## Finding the strain along [110] under uniaxial stress that gives In3Ru (P4_2/mnm) a chosen volume per atom

The question here is at which strain along [110] under uniaxial stress the volume per atom of In3Ru (P4_2/mnm) reaches 22.875 Å³, within 0.030 Å³. We answer it with PBE calculations in VASP. The list of possible settings is short: -3, -1.5, 0, +1.5 and +3 %. Nothing outside that list can be run.

At 0 %, our first calculation comes out at 23.137 Å³. The value so far is too high. We know that stretching a crystal usually gives it more volume, so the next setting should be on the side this points to. That is -1.5 %, and it gives 22.997 Å³.

Putting a straight line through the last two results puts the target at roughly -2.8 %. The closest setting is -3 %, and there we get 22.859 Å³. That is within the tolerance of the target, so the search ends here.